# Crystals of space group P-6m2 that contain ruthenium screened for a given Fermi velocity

Which of 12 crystals of space group P-6m2 that contain ruthenium has a Fermi velocity of 3.694 ×10⁵ m/s, within 0.100 ×10⁵ m/s? Candidates were calculated one at a time with PBE in VASP 6.6.1. For each candidate the volume per atom was known from earlier calculations, as listed in the following table.

| candidate | volume per atom (Å³) |
|---|---|
| CoRu2Mo | 13.666 |
| Co3Ru | 11.746 |
| RuBC | 9.016 |
| CoRhRu2 | 13.141 |
| Co2CuRu | 12.015 |
| IrRu3 | 13.943 |
| Ni2CuRu | 12.058 |
| CoCuRu2 | 12.783 |
| Ru3Mo | 14.283 |
| TaRuN2 | 10.732 |
| RuMoN2 | 10.251 |
| RhRu3 | 13.834 |

For crystals of space group P-6m2 that contain ruthenium, a larger volume per atom had mostly gone with a higher Fermi velocity in earlier results, and this was used to decide which candidate to try.

For RhRu3, the first candidate, the Fermi velocity came out as 5.184 ×10⁵ m/s.

Too high, so the search moved to a smaller volume per atom, choosing TaRuN2 at 10.732 Å³. It gave 2.507 ×10⁵ m/s.

By a straight line through the last two points, the target lay at a volume per atom of about 12.107 Å³. Among the remaining candidates Ni2CuRu was nearest (12.058 Å³) and gave 3.106 ×10⁵ m/s.

From the last two results, a linear estimate placed the target near a volume per atom of 13.360 Å³. The candidate closest to this, CoRhRu2 with 13.141 Å³, gave 3.999 ×10⁵ m/s.

Drawing a straight line through the last two results gave a volume per atom of about 12.771 Å³. CoCuRu2, at 12.783 Å³, was closest among those left and gave 3.662 ×10⁵ m/s.

This crystal met the target within the tolerance, so the search ended here.